### Finding a crystal with a given effective hole mass among crystals that contain indium

The question was which of 15 crystals that contain indium reaches an effective hole mass of 1.413 mₑ within 0.060 mₑ, and we answered it by calculating one candidate at a time with r2SCAN in VASP.

The table below lists the band gap of each candidate, as known from earlier calculations.

| candidate | band gap (eV) |
|---|---|
| In2Pb2O5 (Ima2) | 1.670 |
| In2CdGeP4 (I-42m) | 1.133 |
| Al3GaInAs5 (Pm) | 1.254 |
| In3As2P (Pmm2) | 0.350 |
| Ga2In2AsP3 (Pm) | 0.651 |
| Sc5In3N8 (P3m1) | 1.249 |
| Hf2InAgO6 (I-42m) | 1.459 |
| AlIn4Sb5 (R3m) | 0.315 |
| In8AsP7 (Cm) | 0.901 |
| Ga3InAs4 (P-43m) | 0.543 |
| Na2InH4BrO4 (P4/nmm) | 3.930 |
| In3SbP2 (I-4m2) | 0.297 |
| Al2GaInSbP3 (P1) | 1.058 |
| Al5InAs6 (C222) | 1.807 |
| ScInO3 (R32) | 3.505 |

The choice is guided by earlier results for crystals that contain indium, in which a larger band gap mostly came with a larger effective hole mass.

Starting with In8AsP7, we obtain 0.150 mₑ.

The result is under the target, so the next choice was ScInO3, with its larger band gap of 3.505 eV. It gives 1.420 mₑ.

The target, 1.413 mₑ, is thus matched within the tolerance, and the search ends with this crystal after two runs.